At what strain along [100] under uniaxial stress does the mean nearest-neighbour distance of Ti2NbWO8 (Immm) come to 1.9770 Å, within a tolerance of 0.0004 Å? This is settled by calculations at the PBEsol level in GPAW. Calculations are, however, available only at 0, +1.5, +3 and +4.5 %, so the answer must be drawn from these settings alone.

The calculation at 0 % returns 1.9735 Å.

Because stretching a crystal usually moves its atoms apart, a value that is too low indicates which side of the range to explore. The next run, at +1.5 %, yields 1.9769 Å.

The target of 1.9770 Å is thereby met to within the tolerance, and the search stops here.